Using the unnamed code with PBE, I determine at which pressure the lattice parameter a of Ni6Cu2PdSn3 (P-3m1) is 4.2426 Å, to within 0.0030 Å. I can run the calculations only at the following settings: 0, 1.5, 3, 4.5 and 6 GPa.

My first calculation is at 0 GPa, with a result of 4.2580 Å. The result so far is too high. Since pressure usually shortens the lattice parameters, I move to 3 GPa, which gives 4.2317 Å. From a straight line through the last two results, I expect the target near 1.8 GPa. At 1.5 GPa, the nearest setting I can use, the result is 4.2445 Å. This is within the tolerance, so I stop here.